For BN (wurtzite), the biaxial strain in the (0001) plane is sought at which the band gap equals 4.920 eV within a tolerance of 0.020 eV. The calculations are done with PBE+D4 in VASP. The settings for which runs can be made are limited to -2.4, -1.2, 0, +1.2 and +2.4 %. Values between or beyond these cannot be calculated.

The first run, at 0 %, gives 5.182 eV. The value is too high, but the direction in which to move is not yet known. A second run is therefore made at -2.4 %, giving 4.924 eV. This is within the tolerance, and the search ends here.